Which biaxial strain in the (001) plane gives AlN (zinc blende) a maximum zone-centre phonon frequency without LO shift of 672 cm⁻¹, within 2 cm⁻¹? Runs with PBEsol in the unnamed code settle it. Calculations are limited to the settings -1.6, -0.8, 0, +0.8 and +1.6 %.

The first run, at 0 %, gives 648 cm⁻¹.

The value falls short of the target. To find the direction, a second run is made at −1.6 %. It gives 673 cm⁻¹. The result is close enough to 672 cm⁻¹, and the search ends here.